## Si5Ge3SnC3 (P3m1): choosing the strain along [0001] under uniaxial stress to reach a given volume per atom

At what strain along [0001] under uniaxial stress does the volume per atom of Si5Ge3SnC3 (P3m1) come to 16.613 Å³, within 0.010 Å³? Calculations with PBE in VASP 6.6.1 provide the answer. I could run the calculations only at the following settings: -1, -0.5, 0, +0.5 and +1 %.

The starting point was 0 %, where the value came out as 16.719 Å³. It is known that stretching a crystal usually gives it more volume. Because the current value was too high, this pointed to -0.5 % as the next setting, and the run there gave 16.665 Å³.

The last two runs, joined by a straight line, point to about -0.98 %. I therefore calculated at -1 % and obtained 16.611 Å³. This is within the tolerance, so the search ended there after three runs.